The question is at which strain along [001] under uniaxial stress the effective hole mass of MnSe2O6 (P2_1/c) reaches 3.08 mₑ, within 0.01 mₑ. I answer it with PBEsol calculations in VASP. My calculations are restricted to the settings -1.5, 0, +1.5 and +3 %, so I cannot evaluate any value in between.

I begin with a run at 0 % and obtain 3.19 mₑ. This is too high. With only one run, I cannot tell which way to go, so I try +3 % next. It gives 3.08 mₑ. With this the target is met, and I close the search after two runs.